Which pressure puts the density of TiO2 (I4_1/amd) at 4.033 g/cm³, allowing 0.010 g/cm³ either way? Runs with rigid-ion Morse in LAMMPS provide the answer. Runs were possible at a fixed set of values, namely 0, 4, 8 and 12 GPa.

We start at 0 GPa. The result is 3.873 g/cm³. So far the value is too low. Physics tells us that pressure raises the density. That points the search toward 8 GPa. The run there gives 4.033 g/cm³. That counts as a match for 4.033 g/cm³. The search stops after two runs.